Goal: among 9 films that contain tellurium, one with a minimum direct gap of 0.595 eV, within 0.050 eV. Candidates run one by one with PBE in the unnamed code.

From earlier calculations, the candidates have the following mean nearest-neighbour distances.

| candidate | crystal structure | film | mean nearest-neighbour distance (Å) |
|---|---|---|---|
| SnPbTe2(010) | C2/m | 9.2 Å | 3.027 |
| In2Te2S(010) | Cm | 6.4 Å | 2.588 |
| ZnCdHgTe3(010) | Imm2 | 6.9 Å | 2.740 |
| Be3CdTe2S2(11-20) | R3m | 7.8 Å | 2.240 |
| Cd3TeS2(11-20) | P-3m1 | 4.0 Å | 2.515 |
| Mg2Cd2TeSe3(11-20) | P3m1 | 11.0 Å | 2.616 |
| SnPbTeS(11-20) | R3m | 6.6 Å | 2.742 |
| SnPb4Te2S3(010) | I4mm | 6.2 Å | 2.812 |
| Mg5TeSe3S(100) | Imm2 | 6.4 Å | 2.532 |

Earlier results for films that contain tellurium show that those with a larger mean nearest-neighbour distance mostly have a smaller minimum direct gap. This guides the choice.

1. SnPbTeS(11-20) first: 0.720 eV.
2. The result is too high, so SnPb4Te2S3(010) follows, its mean nearest-neighbour distance larger at 2.812 Å. Result 0.606 eV.

This crystal meets the target of 0.595 eV within tolerance. Search ends.